Finding the share of Zn replaced by Cd that gives MgZn2O3 (Cm) a chosen density

Which share of Zn replaced by Cd gives MgZn2O3 (Cm) a density of 5.209 g/cm³, within 0.040 g/cm³? We find out by calculation with SevenNet-0 in SevenNet. Runs are available only at 0, 25, 50, 75 and 100 %.

First run: at 25 %, the result is 4.804 g/cm³. The value lies below the target. One point does not fix the direction. So we try 50 % next, which gives 5.039 g/cm³. A linear estimate from the last two runs points to about 68 %. The closest setting we can use is 75 %. The result there is 5.226 g/cm³. The result is close enough to 5.209 g/cm³. The search is complete after three runs.